## Which crystal to pick among crystals that contain molybdenum for a target formation energy

This entry follows a search among 9 crystals that contain molybdenum for a formation energy of −0.9924 eV/atom, to within 0.0400 eV/atom. Each candidate was calculated in turn with PBE in Quantum ESPRESSO 7.5.

The table lists the volume per atom of the candidates, as obtained in earlier calculations.

\begin{tabular}{lrr}
\hline
candidate & structure & volume per atom (Å³) \\
\hline
VMo3Si4Ge4 & Imm2 & 14.301 \\
ReMo3 & Pm-3n & 15.698 \\
Rh6WMo & P-6m2 & 14.332 \\
WMoO6 & Fm-3m & 13.990 \\
VMoC & P3m1 & 11.750 \\
WMo & CsCl type & 15.914 \\
Nb2MoN3 & P-62m & 10.502 \\
TiNb2MoN4 & P-6m2 & 10.418 \\
Nb5MoN6 & Amm2 & 10.608 \\
\hline
\end{tabular}

The choice is guided by earlier results for crystals that contain molybdenum. In these, crystals with a larger volume per atom mostly also have a higher formation energy.

The search begins with VMoC, which gives −0.3663 eV/atom. Too high, so we looked for a smaller volume per atom. The choice is TiNb2MoN4, whose volume per atom is 10.418 Å³, and the result is −0.9725 eV/atom. This crystal meets the target of −0.9924 eV/atom and is the one we wanted. The search took two runs.